This search goes through 11 films with (11-20) faces one at a time, calculating the electron affinity with LAK in VASP, until one reaches 2.274 eV within 0.090 eV. The geometries used here come from an earlier relaxation with PBEsol.

For each candidate, the band gap from previous calculations is listed below.

<table>
<tr><th>candidate</th><th>crystal structure</th><th>film</th><th>band gap (eV)</th></tr>
<tr><td>GaIn4SbAs4(11-20)</td><td>R3m</td><td>8.6 Å</td><td>1.32</td></tr>
<tr><td>BeSiP2(11-20)</td><td>–</td><td>11 Å, P at the surface</td><td>0.55</td></tr>
<tr><td>AlSb(11-20)</td><td>–</td><td>11 Å, Sb at the surface</td><td>1.51</td></tr>
<tr><td>ZnCdTeSe(11-20)</td><td>P3m1</td><td>8.5 Å</td><td>2.15</td></tr>
<tr><td>Y2ScAlO6(11-20)</td><td>P-6m2</td><td>5.3 Å</td><td>3.35</td></tr>
<tr><td>Al3In2As2P3(11-20)</td><td>R3m</td><td>8.1 Å</td><td>1.84</td></tr>
<tr><td>AlBN2(11-20)</td><td>P3m1</td><td>7.1 Å</td><td>2.82</td></tr>
<tr><td>Sn2SeS(11-20)</td><td>R-3m</td><td>8.3 Å</td><td>1.08</td></tr>
<tr><td>HgCdTe2(11-20)</td><td>R3m</td><td>4.6 Å</td><td>1.82</td></tr>
<tr><td>CsInO2(11-20)</td><td>P6_3/mmc</td><td>8.5 Å</td><td>2.08</td></tr>
<tr><td>Al2PN(11-20)</td><td>P3m1</td><td>6.9 Å</td><td>2.19</td></tr>
</table>

The choice is steered by earlier results for films with (11-20) faces, in which band gap and electron affinity mostly move in opposite directions, a larger band gap going with a smaller electron affinity. A first run on Y2ScAlO6(11-20) returns an electron affinity of 1.780 eV. As the result is below the target, the next candidate should have a smaller band gap. Al2PN(11-20), at 2.19 eV, comes out at 3.408 eV. On a straight line through the last two results, the target would lie at a band gap of roughly 3.00 eV. Among the remaining candidates AlBN2(11-20) comes closest, with 2.82 eV. It gives 2.330 eV. This is the crystal we were looking for, so the search stops here.